# Finding a crystal with a target density among crystals that contain magnesium

We have 12 crystals that contain magnesium and want one with a density of 2.139 g/cm³, give or take 0.100 g/cm³. Each candidate gets its own PBE calculation in VASP.

For each candidate, the table lists the mean atomic mass, which is known beforehand.

\begin{tabular}{lrr}
\hline
candidate & structure & mean atomic mass (u) \\
\hline
Mg5Se & Cmmm & 33.4 \\
MgH6 & P-6m2 & 4.3 \\
Mg2SO & P6/mmm & 24.2 \\
Mg2O & cubic Laves & 21.5 \\
Mg3Sn2N2 & Cmm2 & 48.3 \\
MgB2H & P6/mmm & 11.7 \\
MgSnO2 & C2/c & 43.8 \\
Mg2Zn3O & P4/nmm & 43.5 \\
MgH2 & Cmc2\_1 & 8.8 \\
Mg3Zn2O5 & P1 & 28.4 \\
Mg2SnO4 & Imma & 33.0 \\
MgSnSb2 & P-4m2 & 96.6 \\
\hline
\end{tabular}

The search draws on a trend in earlier results for crystals that contain magnesium. Those with a higher mean atomic mass mostly show a higher density.

MgSnO2 goes first, with a density of 4.444 g/cm³. That is too high, so we pick a crystal with a lower mean atomic mass: MgH6, with 4.3 u. It gives 0.881 g/cm³. A straight line through the last two results puts the target at a mean atomic mass of about 18.2 u. Of the remaining candidates, Mg2O comes nearest with 21.5 u, and it gives 2.039 g/cm³. The result meets the target of 2.139 g/cm³, so this crystal is the answer.